Calculations with VASP at the r2SCAN level are used to find the biaxial strain in the (001) plane at which PtSb2 (Pa-3) has a mean nearest-neighbour distance of 2.7010 Å ± 0.0008 Å. The data set contains runs at 0, +1, +2 and +3 % and at no other settings.

Starting value: 2.6957 Å at 0 %. +1 % is chosen next. The value so far is too low, and stretching a crystal usually moves its atoms apart. The run with +1 % gives 2.7013 Å. With 2.7013 Å at +1 %, the target of 2.7010 Å is met after two runs. The interpolated setting for exactly 2.7010 Å is about +0.95 %.